At what biaxial strain in the (001) plane does BaCoF4 (Cmc2_1) have a volume per atom of 14.660 Å³, within 0.010 Å³? Calculations with PBEsol in VASP answer this. Runs exist for -0.5, 0, +0.5 and +1 % only.

The first run, at 0 %, gives 14.590 Å³. At this point the value is too low. From physics, stretching a crystal usually gives it more volume, so +0.5 % comes next, with a result of 14.640 Å³.

Moving further in the same direction, to +1 %, gives 14.689 Å³. Between +0.5 % and +1 %, which are neighbours among the available settings, the result passes through 14.660 Å³, yet neither run lands within the tolerance. The search ends with +0.5 % as the closest, at 14.640 Å³. Interpolating linearly gives about +0.70 %.